Crystals that contain antimony: selection of a candidate by density of states near the Fermi level

Which of 14 crystals that contain antimony has a density of states near the Fermi level of 0.38 states/eV per atom, to within 0.02 states/eV per atom? To answer this, candidates are calculated one after another with r2SCAN+rVV10 in VASP 6.6.1. The geometries were taken from an earlier relaxation with PBE+D3(BJ). The candidates are listed below together with their mean atomic mass, which is known beforehand.

| candidate | structure | mean atomic mass (u) |
|---|---|---|
| NbSbI4Cl4 | Pmmm | 86 |
| Sb2S | P4/nmm | 92 |
| TaSbAs2Cl2 | P3m1 | 87 |
| Al2B2SbN3 | Pmm2 | 30 |
| GaSbCl | P-3m1 | 76 |
| InB3SbN3 | Pmm2 | 39 |
| InBSbN | Cm | 65 |
| MoSbBr | P-6m2 | 99 |
| GaSbTeSe2 | C2/m | 95 |
| AlB3Sb2P2 | Pmm2 | 46 |
| AgSbI2Cl2 | P3m1 | 92 |
| GaSbBr | P-3m1 | 90 |
| NbSbBr | P3m1 | 98 |
| Sb2Se | P4/nmm | 107 |

Since earlier results for crystals that contain antimony show a higher density of states near the Fermi level mostly where the mean atomic mass is higher, the candidates are chosen with this in view.

NbSbI4Cl4 is calculated first. Its density of states near the Fermi level is 0.29 states/eV per atom. As the result falls short of the target, the next candidate should have a higher mean atomic mass. GaSbTeSe2, at 95 u, is chosen and yields 0.29 states/eV per atom. This is too low, so a crystal with a higher mean atomic mass is taken next. The choice is Sb2Se, with a mean atomic mass of 107 u, and it gives 0.39 states/eV per atom. It is thus the crystal that was sought, and the search ends here.